### A target volume per atom among crystals that contain niobium

Here the target is a volume per atom of 12.32 Å³, within 0.40 Å³. There are 15 crystals that contain niobium to choose from. We work through them one at a time with PET-MAD-S 1.6 in UPET.

The known values of mean atomic mass for the candidates are as follows.

| candidate | mean atomic mass (u) |
|---|---|
| TaNbW2 (P2/m) | 160 |
| TiTaNb2Co4 (Amm2) | 81 |
| ZrTi2NbN4 (P2/m) | 42 |
| YNbSi2 (Pmn2_1) | 59 |
| NbGaO4 (C2/m) | 38 |
| BaNbO3 (cubic perovskite) | 56 |
| HfNb2N3 (C2/m) | 68 |
| ZrNb3N4 (R-3m) | 53 |
| Na2TaNbO6 (R-3) | 42 |
| TaNbV2Si4 (Pmmm) | 61 |
| Nb3S4 (P6_3/m) | 58 |
| Nb4VC2N3 (P-6m2) | 49 |
| NbSn2 (Fddd) | 110 |
| Nb2VCN2 (I4/mmm) | 46 |
| Nb2O5 (Pmm2) | 38 |

Earlier results for crystals that contain niobium show a pattern. Those with a higher mean atomic mass mostly have a larger volume per atom. This guides our choice.

1. NbSn2 comes first. Its volume per atom is 22.44 Å³.
2. The result is above the target. We move to NbGaO4, with a lower mean atomic mass of 38 u. Its result is 12.46 Å³.

That matches 12.32 Å³. The search ends after two runs.